### Searching films with (110) faces for a target minimum direct gap

I ask which of 10 films with (110) faces has a minimum direct gap of 4.813 eV, within 0.200 eV, and calculate the minimum direct gap one candidate at a time with r2SCAN+rVV10 in the unnamed code.

For each candidate, earlier calculations provide the mean nearest-neighbour distance, which I list below.

| candidate | crystal structure | film | mean nearest-neighbour distance (Å) |
|---|---|---|---|
| HgZnTe2(110) | I-42d | 8.9 Å | 2.645 |
| Si2N2O(110) | Cmc2_1 | 9.4 Å | 1.645 |
| InAgS2(110) | Pna2_1 | 10.6 Å | 2.419 |
| HfNiGe(110) | half-Heusler | 8.2 Å | 2.437 |
| Y2Si2O7(110) | C2/m | 10.7 Å | 1.731 |
| Cs3AlF6(110) | Fm-3m | 9.8 Å | 2.153 |
| Ba2YNbO6(110) | Fm-3m | 6.0 Å | 2.109 |
| Cu4SeO(110) | P-43m | 13.2 Å | 1.964 |
| ScN(110) | zinc blende | 6.8 Å | 2.034 |
| LaNiBi(110) | half-Heusler | 9.4 Å | 2.633 |

Since earlier results for films with (110) faces mostly pair a larger mean nearest-neighbour distance with a smaller minimum direct gap, I use the mean nearest-neighbour distance to pick which candidate to try. I start with Ba2YNbO6(110), whose minimum direct gap comes out as 2.711 eV. With the result below the target, I move to Y2Si2O7(110), whose mean nearest-neighbour distance of 1.731 Å is smaller. The calculation gives 4.806 eV. I therefore take this crystal as the one I was looking for, since its result meets the target within the tolerance. In total I made two runs.